The aim is to find the biaxial strain in the (10-10) plane at which the density of BaZrPI (R3m) comes to 5.91 g/cm³, within 0.01 g/cm³, using PET-OMAD-S calculations in UPET. The accessible settings are limited to -2.4, -1.6, -0.8 and 0 %, and no intermediate values can be run.

Starting at -0.8 %, the result is 5.85 g/cm³. At this stage the value is too low. Given that stretching a crystal usually lowers its density, -2.4 % is the setting to try next, and it gives 5.96 g/cm³.

Using a straight line through the last two runs, the estimate is about -1.67 %. The nearest setting, -1.6 %, yields 5.91 g/cm³. That result lies within the tolerance, so the search stops here after three runs.